Selecting a crystal from films that contain sulfur by its electron affinity

To find which of 9 films that contain sulfur reaches an electron affinity of 3.077 eV within 0.050 eV, the candidates are calculated in turn with rSCAN in VASP. Before these calculations, the structures had been relaxed with a different method, PBE. For each candidate, the band gap is already known from previous calculations and is listed below.

| candidate | crystal structure | film | band gap (eV) |
|---|---|---|---|
| CdS(110) | zinc blende | 6.3 Å | 2.1 |
| Pb5SeS4(010) | C2/m | 4.3 Å | 2.0 |
| AgGaS2(110) | I-42d | 8.2 Å | 1.9 |
| Pb5Se4S(100) | Immm | 8.7 Å | 1.4 |
| BaPbSeS(11-20) | R3m | 9.0 Å | 2.2 |
| Mg5Se2S3(11-20) | R3m | 8.2 Å | 3.5 |
| PbS(110) | rock salt | 12.7 Å | 1.4 |
| TiSnS4(110) | Imma | 10.2 Å | 1.1 |
| GeSnTeS(010) | Cm | 8.4 Å | 1.0 |

Previous results for films that contain sulfur point to a common trend, in which candidates with a larger band gap mostly have a smaller electron affinity. This trend is used to pick the next candidate.

The first candidate is GeSnTeS(010), with a calculated electron affinity of 3.977 eV. The last result exceeds the target, so AgGaS2(110) is calculated next, with a larger band gap of 1.9 eV. It gives 4.345 eV. With AgGaS2(110), the result moved away from the target instead of toward it. The band gap is a useful guide but not a complete one, and the search continues. Because the value is too high, the search turns to Mg5Se2S3(11-20), which has a larger band gap (3.5 eV). The calculation gives 3.121 eV. The search is complete after three runs, because this crystal matches the target within the tolerance.